We're looking among 11 crystals that contain titanium for one with a longitudinal speed of sound of 6.058 km/s, to within 0.200 km/s. We work through them one by one, using LDA in Quantum ESPRESSO 7.5.

The table below collects the mean nearest-neighbour distance of the candidates, as found in earlier calculations.

| candidate | structure | mean nearest-neighbour distance (Å) |
|---|---|---|
| Mg2TiSiO6 | R3 | 1.8410 |
| TiN | rock salt | 2.0865 |
| TiNiSi | half-Heusler | 2.3690 |
| Ti2PtW | P4/mmm | 2.6811 |
| HfTi2C3 | I4/mmm | 2.1219 |
| PbTiO3 | cubic perovskite | 2.1019 |
| TiSiC2 | P3m1 | 1.8984 |
| Ba2TiNbO6 | Fm-3m | 2.1585 |
| TiPdGe | half-Heusler | 2.5255 |
| Ti2CN | P4/mmm | 2.1070 |
| TiN | zinc blende | 1.9553 |

Earlier results for crystals that contain titanium show that those with a larger mean nearest-neighbour distance mostly have a lower longitudinal speed of sound. We can use that to guide the choice.

We begin with HfTi2C3 and get a longitudinal speed of sound of 8.034 km/s. The value being too high, the search turns to TiNiSi, which has a larger mean nearest-neighbour distance (2.3690 Å). Its calculated value is 7.680 km/s. Since the result is above the target, we pick Ti2PtW with its larger mean nearest-neighbour distance of 2.6811 Å. That gives 5.145 km/s. The linear estimate from the last two results says mean nearest-neighbour distance should be about 2.5687 Å. We take TiPdGe, with 2.5255 Å, the closest left, and get 5.607 km/s. So here's where we ended up after four runs. Going by the results and the rule we searched with, the crystal we want should have a mean nearest-neighbour distance between 2.3690 Å and 2.5255 Å. None of the candidates we haven't tried falls in that window, though. The closest we got was TiPdGe, at 5.607 km/s.